## Target bulk modulus among crystals that contain potassium

Among 16 crystals that contain potassium, we look for one with a bulk modulus of 50 GPa within 6 GPa. The bulk modulus is calculated for one candidate at a time with MACE-MPA-0 in MACE. Previous calculations give the formation energy of all candidates. They are shown in the following table.

| candidate | formation energy (eV/atom) |
|---|---|
| K2Si2O5 (I4_1/a) | -2.68 |
| Cs2K3AgTeO2 (P-4m2) | -1.03 |
| K2Pd3Te4 (Fddd) | -0.63 |
| K3NaTe2O6 (P-3) | -1.64 |
| KInP2O7 (C2) | -2.29 |
| KNaTaNbO6 (Pmmm) | -2.69 |
| KZrTiSnO6 (Cm) | -2.52 |
| KNbO3 (cubic perovskite) | -2.59 |
| KFe2S6 (Fd-3m) | -0.23 |
| KAsO2 (R-3m) | -1.17 |
| KNaPt4Se3S3 (Cm) | -0.62 |
| KLaSn2O6 (Fm-3m) | -2.17 |
| Rb3KSeS4 (R3m) | -0.67 |
| K2Ca2SbAs (P4mm) | -0.83 |
| KYSn2O6 (P4/mmm) | -2.17 |
| KHgSe (C2/m) | -0.68 |

The choice of candidates is guided by earlier results for crystals that contain potassium. In these, the bulk modulus is mostly lower when the formation energy is higher. The first calculation, for KInP2O7, gives 26 GPa. The result is below the target. A lower formation energy is chosen next: K2Si2O5, with -2.68 eV/atom, which gives 67 GPa. A linear estimate gives a formation energy of about -2.52 eV/atom. Among the remaining candidates, KZrTiSnO6 comes closest at -2.52 eV/atom. It gives 45 GPa. This value is within the tolerance. The search ends with this crystal, after three runs.